# Finding a crystal with a wanted electron affinity among films with (11-20) faces

Which of 11 films with (11-20) faces has an electron affinity of 4.1 eV, within 0.1 eV? We compute the electron affinity one candidate at a time with LDA in CP2K 2026.2. The geometries come from an earlier r2SCAN relaxation. Below are the band gaps of the candidates, as found in earlier calculations.

| candidate | crystal structure | film | band gap (eV) |
|---|---|---|---|
| CdPb4Te4S(11-20) | R3m | 4.4 Å | 1.1 |
| GaInAsN(11-20) | R3m | 7.2 Å | 0.3 |
| Pb5Se2S3(11-20) | R-3m | 8.5 Å | 1.1 |
| CdPbSeS(11-20) | R3m | 8.1 Å | 1.4 |
| Al3Ga2As5(11-20) | R3m | 6.0 Å | 0.3 |
| La2SO2(11-20) | P-3m1 | 8.0 Å | 2.3 |
| Al2In3As5(11-20) | R3m | 4.2 Å | 1.7 |
| ScAl2InN4(11-20) | P3m1 | 8.3 Å | 1.5 |
| MgCdS2(11-20) | R3m | 6.1 Å | 2.2 |
| SiSn(11-20) | wurtzite | 8.4 Å, H-capped | 1.5 |
| AlGa2In2P5(11-20) | R3m | 4.0 Å | 1.9 |

Earlier results show that, for films with (11-20) faces, the electron affinity is mostly smaller when the band gap is larger. This guides which candidate comes next. We start with ScAl2InN4(11-20), which gives 3.6 eV. Too low. Next is CdPb4Te4S(11-20), with the smaller band gap of 1.1 eV, giving 4.0 eV. That is within tolerance. This crystal is the one looked for, and the search ends.